## The minimum direct gap of AlGa2P3 (P3m1) as a function of shear strain between [11-20] and [1-100]: work so far

The question for AlGa2P3 (P3m1) is at which shear strain between [11-20] and [1-100] its minimum direct gap reaches 1.63 eV, within 0.01 eV. We answer it with PBE calculations in VASP. The available settings are 0, +1.2, +2.4 and +3.6 %, and any answer must come from this list.

At 0 %, the starting point, the result is 1.76 eV. The first run already used the setting at the end of the range, and its value came out too high. Only settings on one side remain, so the next run used +1.2 %, which gave 1.72 eV. Drawing a straight line through the last two results puts the target at roughly +3.9 %. The next run was therefore at +3.6 %, the nearest available setting, and gives 1.61 eV. Since the results at +1.2 % and +3.6 % bracket the target, we chose +2.4 %, which lies between them, and obtained 1.67 eV. Settings +2.4 % and +3.6 % sit next to each other and their results enclose the target of 1.63 eV. Neither is close enough to count. The nearer one is +3.6 %, which gave 1.61 eV. Drawing a straight line between the two results, the target would be met at roughly +3.2 %.